Among 16 crystals of three elements, we searched for one with a minimum direct gap of 4.86 eV, within 0.10 eV, calculating one candidate at a time with CP2K at the rev-vdW-DF2 level.

The table below gives the known mean atomic mass for all candidates.

```
candidate         mean atomic mass (u)
HfGe5N8 (I-4)                     46.7
KNaCl2 (P-3m1)                    33.2
Li2CuSb (F-43m)                   49.8
CdCN2 (R-3m)                      38.1
Bi2Te2S (R-3m)                   141.0
Sn4Se7S (P3m1)                    88.3
B2SbP (R3m)                       43.6
SiPbC2 (P-6m2)                    64.8
Hf3Se2S4 (P-3m1)                  91.3
GaInN2 (Pmmn)                     53.1
SrZrN2 (R-3m)                     51.7
Hf5Se7S3 (Cm)                    102.8
SrZrO3 (Imma)                     45.4
CdZnS2 (P3m1)                     60.5
BaTiO3 (Amm2)                     46.6
B2PN (P3m1)                       16.7
```

Since earlier results for crystals of three elements show that a higher mean atomic mass mostly goes with a smaller minimum direct gap, the candidates are chosen with this in mind. A first calculation for HfGe5N8 gives 1.19 eV. As the result is too low, KNaCl2 was taken next because of its lower mean atomic mass, 33.2 u, and it gives 4.86 eV. This matches the target of 4.86 eV within the tolerance, so this crystal is the one in question.